Below, the biaxial strain in the (001) plane is varied for GaAs (zinc blende) until its volume per atom lies within 0.060 Å³ of 23.359 Å³. The calculations were done in MACE with MACE-MPA-0. Keep in mind that runs exist for -3, -1.5, 0, +1.5 and +3 % only.

The search begins with a run at +1.5 %. The result is 23.963 Å³. The value so far is too high. Since stretching a crystal usually gives it more volume, the next run moves to -1.5 %, which gives 23.334 Å³. This is within tolerance: 23.334 Å³ at -1.5 %. The search took two runs.